Adjusting strain along [010] under uniaxial stress to obtain a given transverse strain for Sn2SeS3 (Pmc2_1)

The question is at which strain along [010] under uniaxial stress the transverse strain of Sn2SeS3 (Pmc2_1) reaches -0.366 %, within 0.050 %. I answer it with PBE+D3(BJ) calculations in VASP. The protocol allows runs at -2, -1, +1 and +2 % and at no other settings.

I begin with a run at +1 % and obtain -0.271 %. The result so far is too high. Since a crystal that is stretched in one direction usually shrinks across it, I move to +2 %, which gives -0.541 %. The search ends without a match. Neighbouring settings +1 % and +2 % bracket the target of -0.366 %, yet both results stay outside the tolerance. I record +1 % as the closest, with -0.271 %, and note that linear interpolation puts the target at about +1.4 %.